### Biaxial strain in the (0001) plane as a control on the maximum zone-centre phonon frequency without LO shift of GaInAsP (R3m)

We ask at which biaxial strain in the (0001) plane the maximum zone-centre phonon frequency without LO shift of GaInAsP (R3m) reaches 326.91 cm⁻¹, within 0.50 cm⁻¹, and answer with PBE calculations in VASP 6.6.1. We restrict the search to -1.5, -0.75, 0, +0.75 and +1.5 %, since these are the only settings at which a run is possible.

At +0.75 %, our first run yields 322.15 cm⁻¹. Too low. With only one run we lack a direction, so we calculate at 0 % and find 324.69 cm⁻¹.

If we draw a straight line through the last two results, it hits the target near -0.66 %. At -0.75 %, the nearest setting, we obtain 327.02 cm⁻¹. This result meets the target within the tolerance, and the search ends.